Target minimum optical phonon frequency of ZnPt2Sn (F-43m) and the pressure that yields it

Using CP2K with rev-vdW-DF2, we locate the pressure at which ZnPt2Sn (F-43m) reaches a minimum optical phonon frequency of 104.91 cm⁻¹ to within 2.00 cm⁻¹. The available settings are limited to 0, 4, 8, 12 and 16 GPa.

At 0 GPa, the first calculation yields 77.54 cm⁻¹.
Because the first run already sits at the end of the available range and its result is too low, the search continues on the one remaining side with 8 GPa, which yields 92.94 cm⁻¹.
A linear estimate from the last two runs places the target near 14.2 GPa. We run the closest available setting, 16 GPa, and obtain 113.48 cm⁻¹.
A straight line through the last two runs reaches the target at about 12.7 GPa. The nearest available setting is 12 GPa, which gives 104.06 cm⁻¹.
This satisfies the tolerance, and the search concludes.